**The density of states near the Fermi level of crystals of space group P3m1 and the choice of a crystal**

Which of 8 crystals of space group P3m1 reaches a density of states near the Fermi level of 0.149 states/eV per atom, within 0.010 states/eV per atom? Each candidate is calculated in turn with rVV10 in the unnamed plane-wave code.

For each candidate the mean nearest-neighbour distance is known from earlier calculations and appears in the following table.

\begin{tabular}{lr}
\hline
candidate & mean nearest-neighbour distance (Å) \\
\hline
TaMoTe2S2 & 2.587 \\
AlBSbN & 2.029 \\
ZrWSe4 & 2.654 \\
AlBAsN & 1.957 \\
Si3GeSnC3 & 2.026 \\
TaMoTeSe3 & 2.637 \\
AlBPN & 1.924 \\
Si2SnC3 & 1.897 \\
\hline
\end{tabular}

For crystals of space group P3m1, earlier results show that a larger mean nearest-neighbour distance mostly goes with a higher density of states near the Fermi level, and this guides the choice.

The calculation for TaMoTe2S2, taken first, yields 0.580 states/eV per atom. Since the result lies above the target, the next candidate should have a smaller mean nearest-neighbour distance. The choice is Si2SnC3 (1.897 Å), giving 0.154 states/eV per atom. This crystal is therefore the one sought, found after two runs.